For Si2GeSn (P-4m2), the biaxial strain in the (001) plane is varied until the density comes within 0.005 g/cm³ of 4.130 g/cm³. All runs use GFN1-xTB in tblite. The settings that can be computed are -1.5, -0.75, 0, +0.75 and +1.5 %.

First run: 4.119 g/cm³ at 0 %. So far the result is too low. Since stretching a crystal usually lowers its density, the search moves to −0.75 %. The value there is 4.144 g/cm³. −0.75 % and 0 % are neighbouring settings. The target of 4.130 g/cm³ lies between their results. Neither result is within the tolerance. The closer one is 0 %, with 4.119 g/cm³. A straight line between the two results reaches 4.130 g/cm³ at about −0.33 %.